Among 8 crystals that contain strontium, we look for one with a shear modulus of 72.62 GPa, within 2.00 GPa. We calculate candidates one by one with PBE+D3(BJ) in VASP. Earlier calculations give the mean nearest-neighbour distance of each candidate:

| candidate | mean nearest-neighbour distance (Å) |
|---|---|
| SrMg3O4 (Pm-3m) | 2.2832 |
| SrCaH4 (P4/mmm) | 2.3904 |
| SrH2 (fluorite) | 2.5152 |
| SrHgPBr (Pmm2) | 2.7678 |
| Sr3MgO4 (Pm-3m) | 2.5031 |
| SrO (rock salt) | 2.5796 |
| SrCaH4 (P4/nmm) | 2.4040 |
| Sr2I3Br (P3m1) | 3.2064 |

Earlier results for crystals that contain strontium show that those with a larger mean nearest-neighbour distance mostly have a lower shear modulus. We use this to guide the choice.

1. Our first choice, SrMg3O4, yields 90.42 GPa.
2. That is too high, so we turn to a crystal with a larger mean nearest-neighbour distance: SrCaH4 (P4/nmm), with 2.4040 Å. It gives 28.56 GPa.
3. Joining the last two results with a straight line, we expect the target near a mean nearest-neighbour distance of 2.3180 Å. The nearest candidate left is SrCaH4 (P4/mmm), with 2.3904 Å. It yields 28.86 GPa.

The three runs do not produce a match. We expect the wanted crystal to have a mean nearest-neighbour distance between 2.2832 Å and 2.3904 Å, based on the results so far and the guiding rule, yet no untried candidate falls between these values. The closest result remains 90.42 GPa, for SrMg3O4.